The question is which of 14 crystals of space group I4_1/amd reaches a band gap of 3.336 eV, give or take 0.200 eV. Each candidate gets its own PBE calculation in SIESTA 5.4.2.

For each candidate, the formation energy is already known from earlier calculations, as shown in the table.

```
candidate,formation energy (eV/atom)
VO2,-2.5103
YAsO4,-2.2560
TaBO4,-2.7333
MgCr2O4,-2.3022
ScPO4,-2.9151
TiO2,-3.1308
HfSnO4,-2.2661
HfTa,0.1687
LiNiO2,-1.3179
BaWO4,-2.7422
ZnCr2O4,-1.9696
Mg2AgSn2,-0.0675
ZrPbO4,-1.8995
NaLuO2,-2.8235
```

In crystals of space group I4_1/amd, the trend from earlier results is that the band gap is mostly smaller where the formation energy is higher. We'll let that guide the choice. We begin with ScPO4 and get a band gap of 4.431 eV. Too high. Next is HfSnO4, whose formation energy is higher at −2.2661 eV/atom, and it gives 2.188 eV. A straight line through the last two results puts the target at a formation energy of about −2.5983 eV/atom. The closest remaining candidate is VO2, at −2.5103 eV/atom, and it gives 0.000 eV. So VO2 took us further from the target, even though formation energy said otherwise. Formation energy is only a rough guide, and the search continues. Since the result is below the target, we pick NaLuO2 with its lower formation energy of −2.8235 eV/atom. That gives 3.771 eV. A linear estimate from the last two runs points to a formation energy of around −2.7874 eV/atom. So next is BaWO4, at −2.7422 eV/atom, and the result is 4.529 eV. So BaWO4 took us further from the target, even though formation energy said otherwise. Formation energy is only a rough guide, and the search continues. Since the result is above the target, we pick TaBO4 with its higher formation energy of −2.7333 eV/atom. That gives 3.358 eV. That's on target: TaBO4 gives 3.358 eV, and it took six runs in total.